**Tuning the strain normal to the plane of Fe5Co4Pd (P4/mmm) by biaxial strain in the (001) plane**

At which biaxial strain in the (001) plane does the strain normal to the plane of Fe5Co4Pd (P4/mmm) reach 2.550 %, within 0.300 %? We answer this with PBE calculations in VASP 6.6.1. Only the settings -2, -1, +1 and +2 % are available for runs.

The search begins at +1 %, with a result of -1.373 %. It is known that a crystal that is stretched in a plane usually gets thinner across it. The value so far is too low, so the next run uses -1 %, with a result of 1.371 %. A straight line through the last two points hits the target at about -1.9 %. At -2 %, the closest available, we obtain 2.743 %. The result lies within the tolerance, and the target of 2.550 % is met after three runs.